## Adjustment of the density of GaInAs2 (P3m1) through the biaxial strain in the (0001) plane

For GaInAs2 (P3m1), the biaxial strain in the (0001) plane is sought at which a density of 5.28 g/cm³ is obtained, with a tolerance of 0.01 g/cm³. All runs were carried out with PBE in VASP 6.6.1. The set of settings for which runs are possible is limited to -1.5, -1, -0.5 and 0 %.

At 0 %, a value of 5.20 g/cm³ is obtained. It is known that stretching a crystal usually lowers its density. With the value so far too low, −0.5 % was therefore calculated next, giving 5.24 g/cm³. A straight line through the last two results reaches the target at about −1.00 %. The nearest available setting, −1 %, gives 5.28 g/cm³. The target value, 5.28 g/cm³, is thus reached within the tolerance, and the search was stopped.

In the following table, every run described above is reported in the order of execution.

| strain (%) | density (g/cm³) |
|---|---|
| 0 | 5.20 |
| −0.5 | 5.24 |
| −1 | 5.28 |